To find a crystal with a formation energy of −3.01 eV/atom (within 0.10 eV/atom) among 8 crystals that contain barium, I ran LDA calculations in GPAW 26.7.0, one candidate after another. The table below lists each candidate together with its mean atomic mass, known beforehand.

| candidate | mean atomic mass (u) |
|---|---|
| Ba2SbPSe6 (Fm-3m) | 90 |
| Ba2SbPS6 (Fm-3m) | 62 |
| BaSr2Zn3O6 (C2) | 50 |
| Ba4ZrHf3O12 (Im-3m) | 68 |
| Ba2TiMnO6 (P4/mmm) | 47 |
| Ba2TiSi2O8 (P4bm) | 39 |
| Ba4Zr3HfO12 (Im-3m) | 60 |
| BaLiAs (P-6m2) | 73 |

Past results for crystals that contain barium show the mean atomic mass and formation energy rising together for the most part, with a higher mean atomic mass generally meaning a higher formation energy. That shaped the order of the search.

BaSr2Zn3O6 was calculated first and gave a formation energy of −2.36 eV/atom.

Since the result is above the target, I picked Ba2TiSi2O8, whose mean atomic mass is lower, at 39 u. It came out at −3.31 eV/atom.

Going by a straight line through the last two results, the target should lie at a mean atomic mass near 42 u. I chose Ba2TiMnO6 (47 u), the closest of those not yet tried, and got −2.97 eV/atom.

This crystal fits the target, so no further candidates needed checking.